**Screening crystals that contain palladium for a chosen transverse speed of sound**

Which of 11 crystals that contain palladium has a transverse speed of sound of 2.092 km/s, within 0.050 km/s? The search answers this by calculating one candidate at a time with SevenNet-0 in SevenNet.

Previous calculations provide the volume per atom of all candidates. The table below lists them.

```
candidate    structure  volume per atom (Å³)
Cu5PdSn2            Pm                14.810
Ni2Pd2SiGe3         Pm                14.710
Ni4Pd             C2/m                11.787
Co5Pd3            Amm2                12.872
Fe2PdPt           Pmmm                13.822
PdPtSi2         Pmn2_1                15.241
NiCuPdSb          Pmmm                14.894
In2NiAuPd2        P3m1                16.752
YbPdPt4           Cmmm                18.284
PdTe         NiAs type                22.244
Ni2PdPt         I4/mmm                13.347
```

Among crystals that contain palladium, a larger volume per atom mostly goes with a lower transverse speed of sound. The search uses this to pick candidates.

Candidate 1 is NiCuPdSb, with a transverse speed of sound of 1.359 km/s.

This is below the target. The next crystal is Ni4Pd, whose volume per atom of 11.787 Å³ is smaller. It gives 2.481 km/s.

The straight line through the last two results points to a volume per atom of about 12.864 Å³. The next candidate is Co5Pd3, at 12.872 Å³. Its value is 2.088 km/s.

The tolerance is met. The search ends after three runs.